The aim is to find the share of Ti replaced by W at which the film height of TiTeSe (single layer) reaches 3.486 Å, to within 0.005 Å. Calculations with PBEsol in the unnamed plane-wave code are used for this. Calculations are restricted to 0, 33.3, 66.7 and 100 %, with no values in between.

The first run, at 0 %, gives 3.382 Å. The search began at one end of the range, where the value came out too low. Moving to the only side left, 33.3 % gives 3.412 Å. The direction is right, the step too small. A run further on, at 100 %, yields 3.487 Å. This is within the tolerance, so the search ends. For exactly 3.486 Å, interpolation between the runs gives a setting of about 99.1 %.

The table below gives every run, in chronological order.

```
share replaced (%)	height (Å)
0	3.382
33.3	3.412
100	3.487
```